Here we search among 15 crystals of space group Pm for a Young's modulus of 189.3 GPa. A result within 8.0 GPa counts as a match. We calculate the candidates one after another with MACE-MPA-0 in MACE 0.3.16.

Earlier calculations give us the volume per atom of every candidate. These values are collected in the following table.

| candidate | volume per atom (Å³) |
|---|---|
| PtIrRu2Si4 | 14.3 |
| Sn2Pb2Te2SeS | 31.3 |
| ZrSi2SnO8 | 10.4 |
| AlSb3As2P2 | 24.5 |
| Ga2In2Sb3As | 31.5 |
| Ni6IrRuSi8 | 12.7 |
| Fe2Ni5Pd4Pt | 13.2 |
| CoNiRu2Si4 | 12.9 |
| MnCoSb2As2 | 18.6 |
| Al2Ga2SbAs3 | 24.8 |
| Ga2B2Sb3As | 22.3 |
| Mg3Cd2Hg5TeSeS8 | 27.2 |
| CoPtSi | 13.0 |
| BaSrIn2As2 | 31.2 |
| Ni3Pt3Si2Ge | 13.4 |

Among crystals of space group Pm, a larger volume per atom mostly goes together with a lower Young's modulus, as earlier results show. This gives us a useful hint for choosing the next candidate.

To begin, we calculate Sn2Pb2Te2SeS and obtain a Young's modulus of 36.7 GPa. Too low, so next comes MnCoSb2As2 with a smaller volume per atom of 18.6 Å³, giving 121.9 GPa. Since the value is too low, a crystal with a smaller volume per atom is chosen next. This is Ni6IrRuSi8, with 12.7 Å³, and it gives 193.1 GPa. This matches the target of 189.3 GPa, so this crystal is the one we were looking for. The search took three runs.